This section follows a search for the biaxial strain in the (001) plane that gives NbWO4 (Cmmm) a volume per atom of 12.100 Å³, within 0.020 Å³, the volume per atom being calculated with PBE in CP2K. It should be kept in mind that the available settings are restricted to 0, +1, +2 and +3 %, and no calculation can be performed between or beyond them.

Starting at 0 %, one obtains 11.633 Å³.

It is known that stretching a crystal usually gives it more volume. With the current value too low, this fixes the side on which the search must continue, and the run with +1 % returned 11.780 Å³.

Taking the last two results as lying on a straight line gives an estimate of about +3.2 % for the target. The closest setting available is +3 %, where the calculation gives 12.108 Å³.

The result falls within the tolerance of the target, and the search is complete after three runs.

A complete record of the runs, listed in the order of their execution, is given in the table below.

| strain (%) | volume per atom (Å³) |
|---|---|
| 0 | 11.633 |
| 1 | 11.780 |
| 3 | 12.108 |